# The share of Se replaced by S at which ZnCd3Se4 (Pmm2) reaches a target band gap

For ZnCd3Se4 (Pmm2), we search for the share of Se replaced by S that gives a band gap of 1.18 eV, within 0.03 eV, using PBE as implemented in VASP. We compute this quantity only at 0, 25, 50, 75 and 100 %.

A first calculation at 75 % gives 1.01 eV. This lies below the target, and one point cannot show how the value changes, so a second run follows at 25 %. It gives 0.66 eV. From a linear estimate, the target lies at about 99 %. The nearest setting we can use is 100 %, and it yields 1.17 eV. This result lies within the tolerance, and the search ends.